## Si3GeC4 (P3m1): finding the biaxial strain in the (0001) plane that gives a chosen maximum zone-centre phonon frequency without LO shift

Which biaxial strain in the (0001) plane gives Si3GeC4 (P3m1) a maximum zone-centre phonon frequency without LO shift of 898.5 cm⁻¹, within 0.7 cm⁻¹? To find out, we ran PBEsol calculations in VASP 6.6.1 at several settings. The available settings for this search are -1.5, -1, -0.5 and 0 %, so the answer has to be taken from these alone.

Starting at 0 %, we obtain 893.8 cm⁻¹.

The starting setting was at one end of the range, and the value it produced is too low. This leaves only settings on one side to try. We therefore continue with -0.5 %, which yields 898.6 cm⁻¹. The result is close enough to the target of 898.5 cm⁻¹, and the search stops after two runs.